Which of 10 crystals of two elements has a minimum optical phonon frequency of 145.7 cm⁻¹, within 5.0 cm⁻¹? The minimum optical phonon frequency is calculated with PET-OMAD-S in UPET for one candidate at a time. The table below summarises the volume per atom of the candidates, known from earlier calculations.

| candidate | volume per atom (Å³) |
|---|---|
| YB2 (P6/mmm) | 11.829 |
| ZrCd3 (I4/mmm) | 20.441 |
| CaGa (Cmcm) | 25.013 |
| ZrAl2 (Fddd) | 18.446 |
| NbZn3 (Cu3Au type) | 14.581 |
| MoP (I4_1md) | 14.155 |
| AuSb4 (C2/c) | 26.378 |
| NbGe2 (I4/mmm) | 15.965 |
| HfCo2 (cubic Laves) | 12.927 |
| Si7Sn (Pmm2) | 21.519 |

Earlier results for crystals of two elements show that those with a larger volume per atom mostly have a lower minimum optical phonon frequency, which guides the choice among these candidates.

To begin with, NbZn3 is calculated and yields 134.5 cm⁻¹. With the result below the target, MoP is chosen for its smaller volume per atom of 14.155 Å³. It gives 143.4 cm⁻¹. Since this is within the tolerance of the target value, this crystal is the one that was looked for, found after two runs.